Which strain along [001] under uniaxial stress gives ZnIn2O4 (spinel) a mean nearest-neighbour distance of 2.0570 Å? A result within 0.0007 Å counts as a hit. Runs are made with PET-MAD-S 1.6 in UPET. Only a fixed set of settings is available. These are -2.4, -1.2, 0, +1.2 and +2.4 %.

At 0 %, the first run gives 2.0664 Å.

Our value is too high. It is known that stretching a crystal usually moves its atoms apart. This points to -1.2 % as the next setting. With -1.2 %, the value is 2.0612 Å.

A linear estimate from the last two runs points to about -2.2 %. We take the nearest setting, -2.4 %. The result is 2.0568 Å.

This result matches 2.0570 Å within the tolerance. So the search is complete.